This search looked for the strain along [001] under uniaxial stress that brought the uniaxial stress of Mg3Zn2O5 (C2/m) to −7.177 GPa, with a tolerance of 0.700 GPa, using SevenNet-l3i5 in SevenNet 0.13.0. The workflow allowed runs at -3, -1.5, +1.5 and +3 % and at no other settings.

The search began at −1.5 %, which gave −3.609 GPa.

Because more stretching needs more tensile stress, a result that was too high indicated which side to search next. The workflow ran −3 % and obtained −7.126 GPa.

This value was accepted as within the tolerance, which ended the search.